# Finding the biaxial strain in the (0001) plane that gives WN (WC type) a wanted in-plane stress

Here we search for the biaxial strain in the (0001) plane that gives WN (WC type) an in-plane stress of 4.063 GPa, within 1.000 GPa, using SevenNet-l3i5 in SevenNet 0.13.0. Keep in mind that runs can be done at -1.6, -0.8, +0.8 and +1.6 % and nowhere in between.

The first run, at +1.6 %, gives 8.956 GPa. The current value is too high. Since more stretching needs more tensile stress, we choose -0.8 %, and the result is -5.085 GPa.

A linear estimate from the last two runs points to about +0.76 %, so we run at +0.8 %, the closest setting, and get 4.716 GPa. This is within the tolerance, so the search stops here.

The following table summarises each run in the order of calculation.

| strain (%) | in-plane stress (GPa) |
|---|---|
| 1.6 | 8.956 |
| -0.8 | -5.085 |
| 0.8 | 4.716 |